Share of Cd replaced by Zn required for a chosen volume per atom in Cd4TeSe2S (Pmm2)

At what share of Cd replaced by Zn does the volume per atom of Cd4TeSe2S (Pmm2) reach 24.582 Å³, within 0.300 Å³? We answer this with PET-MAD-S 1.6 calculations in UPET. The settings open to us are limited to 0, 25, 50, 75 and 100 %.

A first calculation at 25 % yields 27.691 Å³.

That is too high, and one run does not show which way to go, so we tried 75 % next, which gives 24.716 Å³. That is within the tolerance of the target, so the search stops here.